Solution: choosing the biaxial strain in the (0001) plane that gives Ti2SiGe (P-6m2) its wanted mean nearest-neighbour distance

Using r2SCAN in VASP, runs at several settings of biaxial strain in the (0001) plane are made until the mean nearest-neighbour distance of Ti2SiGe (P-6m2) lies within 0.0010 Å of 2.5938 Å. Only the following settings are available: -2.4, -1.6, -0.8 and 0 %.

To begin, -2.4 % is tried, giving 2.5739 Å. So far the result is too low, and stretching a crystal usually moves its atoms apart. This points to -0.8 % as the next setting. It gives 2.5864 Å. Drawing a straight line through the last two results puts the target at about +0.15 %, so 0 % is run next and gives 2.5933 Å. With 2.5933 Å at 0 %, the target of 2.5938 Å is met after three runs.